The task is to find the biaxial strain in the (0001) plane at which GaIn2As3 (P3m1) has a volume per atom of 27.5 Å³, to within 0.1 Å³. I use r2SCAN+D4 in the unnamed code for the runs. Calculations can be run at 0, +1.5, +3 and +4.5 %, but not at values in between or beyond these.

The run at 0 % comes first and gives 26.3 Å³. At this point the result was too low. It is known that stretching a crystal usually gives it more volume, so the next run used +1.5 % and gave 26.9 Å³. Drawing a straight line through the last two points, I expect the target at about +3.0 %. The run at +3 %, the nearest setting, gives 27.4 Å³. The value is within the tolerance, which completes the search in three runs.